# The band gap of crystals that contain magnesium and the search for a wanted value

This section searches 10 crystals that contain magnesium for one with a band gap of 2.872 eV, to within 0.100 eV. Candidates are calculated one at a time with r2SCAN in VASP. Earlier calculations provide the formation energy of each candidate, and the table below summarises them.

| candidate | formation energy (eV/atom) |
|---|---|
| Mg2Zn3TeS4 (R3m) | -1.0476 |
| Mg3Hg2Te5 (I-4m2) | -0.7037 |
| Mg2Zn3Cd2HgTe8 (Cm) | -0.6268 |
| MgHfN2 (I-42d) | -1.5664 |
| Mg5ZnTe6 (P31m) | -0.9683 |
| CaMg3F8 (Pm-3m) | -3.8060 |
| MgS (P6_3mc) | -1.6566 |
| Li2MgGa (P6_3/mmc) | -0.1716 |
| MgAlGaO4 (R3m) | -2.6580 |
| Mg6CdO7 (I4/mmm) | -2.7125 |

The choice was guided by a trend seen in earlier results for crystals that contain magnesium, namely that a higher formation energy mostly comes with a smaller band gap.

1. Starting with Li2MgGa, the calculated band gap is 0.000 eV.
2. With the result too low, MgS is chosen next for its lower formation energy of -1.6566 eV/atom. It gives 4.156 eV.
3. A straight line through the last two results puts the target at a formation energy of about -1.1978 eV/atom. Of the remaining candidates, Mg2Zn3TeS4 comes nearest, with -1.0476 eV/atom, and it gives 0.695 eV.
4. A linear estimate from the two most recent results places the target near a formation energy of -1.4307 eV/atom. Among the crystals left, MgHfN2, with -1.5664 eV/atom, is closest and yields 2.936 eV.

Since this lies within the tolerance, the crystal in question is the one sought, and the search stops after four runs.